### Finding the biaxial strain in the (0001) plane that gives Ga8Se5S3 (P3m1) a chosen minimum direct gap

Using r2SCAN+D3(BJ) in the unnamed plane-wave code, we search for the biaxial strain in the (0001) plane at which the minimum direct gap of Ga8Se5S3 (P3m1) equals 1.477 eV, give or take 0.020 eV. Since calculations could be done at -1, -0.5, 0, +0.5 and +1 % only, the question must be answered among these values.

A first calculation at 0 % yields 1.601 eV. The result lies above the target, and the direction is not yet known, so we add a run at -0.5 %. It gives 1.725 eV. From a straight line through the two latest points, the target should lie at roughly +0.50 %. A run at +0.5 %, the nearest setting to this, yields 1.480 eV. This lies within the tolerance, so 1.477 eV counts as reached after three runs in total.